# Finding a crystal with a chosen band gap among crystals of space group P2

The band gap of 12 crystals of space group P2 is to be calculated with PBE in CP2K, one candidate at a time, until one meets 0.64 eV within 0.10 eV.

The table below gives the formation energy of each candidate, taken from earlier calculations.

| candidate | formation energy (eV/atom) |
|---|---|
| AlCuW2O8 | -2.11 |
| Lu2TaNbO8 | -3.20 |
| GaCuW2O8 | -1.86 |
| TiSiCO6 | -2.12 |
| TiVWGe6 | -0.17 |
| YSc2AlN4 | -1.56 |
| Ti2Al5Ag | -0.15 |
| TaNbAl2O8 | -2.86 |
| GeSn | 0.19 |
| Ta2SiGe2PbC2 | 0.42 |
| ZrTaNbSi6 | -0.54 |
| Cd2WMoO8 | -1.82 |

The choice of candidates was guided by earlier results for crystals of space group P2, in which a higher formation energy mostly came with a smaller band gap.

For the first candidate, Ta2SiGe2PbC2, the calculation gives 0.00 eV. This is too low, so a crystal with a lower formation energy comes next: Ti2Al5Ag, whose formation energy is -0.15 eV/atom. It gives 0.00 eV. The result is below the target, so ZrTaNbSi6, with a lower formation energy of -0.54 eV/atom, is calculated next and gives 0.00 eV. With the result too low, the search moves to Cd2WMoO8, whose formation energy of -1.82 eV/atom is lower, and obtains 2.47 eV. The result is above the target, so YSc2AlN4, with a higher formation energy of -1.56 eV/atom, is calculated next and gives 0.67 eV. Since this result lies within the tolerance, the crystal is the one sought, and no further candidates were needed.